Screening crystals of space group R-3m that contain nitrogen for a chosen effective electron mass

Among 10 crystals of space group R-3m that contain nitrogen, I looked for one with an effective electron mass of 0.40 mₑ (within 0.01 mₑ), calculating the candidates one after another with PBE in VASP. Earlier calculations already give the band gap for every candidate, as listed here:

```
candidate   band gap (eV)
CaCN2                3.58
Ti5SnN8              0.75
AlIn4N5              0.39
AlGa4In3N8           0.51
YGaN2                1.60
Hf5SiN8              1.08
Hf5SnN8              1.48
Hf5GeN8              0.60
Sc3In2N5             1.20
MgZn3Si4N8           2.20
```

The choice of candidates is guided by earlier results for crystals of space group R-3m that contain nitrogen, in which a larger band gap has mostly gone together with a larger effective electron mass.

The search begins with AlIn4N5, for which the effective electron mass is 0.09 mₑ. Being too low, this calls for a candidate with a band gap that is larger. MgZn3Si4N8, at 2.20 eV, gives 0.40 mₑ. That matches the target of 0.40 mₑ, and the search ends after two runs.